The task: find, among 9 crystals that contain nitrogen, a crystal whose band gap comes within 0.09 eV of 3.12 eV. VASP computes one candidate after the other with PBE. A prior relaxation with PBEsol fixes the crystal structures used here.

The mean atomic mass of every candidate is already known, as the table below lists.

| candidate | structure | mean atomic mass (u) |
|---|---|---|
| InPN2 | P3m1 | 43.5 |
| Y4Sc2GaInN8 | Cm | 46.4 |
| Sc3Al2InN6 | C2/m | 32.3 |
| ZrSi2N4 | R3m | 29.1 |
| Ga2InN3 | Cmc2_1 | 49.4 |
| ZrRuN | P4/nmm | 68.8 |
| AlB3As2N2 | P3m1 | 29.7 |
| AlBN2 | P-4m2 | 16.5 |
| Ga2In4Sb5N | P3m1 | 101.8 |

For crystals that contain nitrogen, earlier results link the two properties in opposite directions: where the mean atomic mass is higher, the band gap is mostly smaller. That pattern steers the search. ZrRuN goes first, with a band gap of 0.00 eV. Too low. We turn to AlBN2, whose mean atomic mass is lower at 16.5 u, and obtain 3.06 eV. This crystal fits the target, and the search finishes after two runs.